The aim is to find a crystal among 13 crystals of space group Pmm2 that contain silicon whose formation energy is -0.478 eV/atom, accurate to 0.040 eV/atom. Candidates are run one at a time with PET-OMat-S in UPET.

We already have the mean nearest-neighbour distances of all the candidates from earlier work:

| candidate | mean nearest-neighbour distance (Å) |
|---|---|
| SiSnPbC | 2.2107 |
| Co5Ni3Si2Ge2 | 2.3329 |
| Zr2HfTi4NbSi8 | 2.6292 |
| Ta3NbSi4 | 2.6686 |
| Si3Sn4C | 2.4425 |
| Zr2TaVSi4 | 2.6183 |
| HfTi2MoSi4 | 2.5851 |
| V2SiSnH2 | 2.0826 |
| ZrNb3Si4 | 2.6213 |
| ZrHf3Si4 | 2.7109 |
| Ti2NbMoSi8 | 2.5126 |
| VNi2Si | 2.4323 |
| ZrTiV2Si4 | 2.5351 |

Among crystals of space group Pmm2 that contain silicon, a larger mean nearest-neighbour distance has mostly gone with a lower formation energy in earlier results. We use this to choose the next candidate. The first candidate is Co5Ni3Si2Ge2, and its formation energy comes out as -0.291 eV/atom. Since the value is too high, a crystal with a larger mean nearest-neighbour distance comes next. That is VNi2Si, at 2.4323 Å, and it yields -0.309 eV/atom. The result is too high. Choosing a larger mean nearest-neighbour distance, we take ZrTiV2Si4, whose mean nearest-neighbour distance is 2.5351 Å, and get -0.418 eV/atom. The last two results, taken on a straight line, reach the target at a mean nearest-neighbour distance of approximately 2.5917 Å. The candidate closest to this value is HfTi2MoSi4 (2.5851 Å), for which the result is -0.401 eV/atom. For HfTi2MoSi4, the result moves away from the target, which the rule of thumb did not lead us to expect. Other factors besides the mean nearest-neighbour distance must play a part, so the search goes on. Since the value is too high, a crystal with a larger mean nearest-neighbour distance comes next. That is Zr2HfTi4NbSi8, at 2.6292 Å, and it yields -0.487 eV/atom. This is the crystal we were looking for, so the search ends here.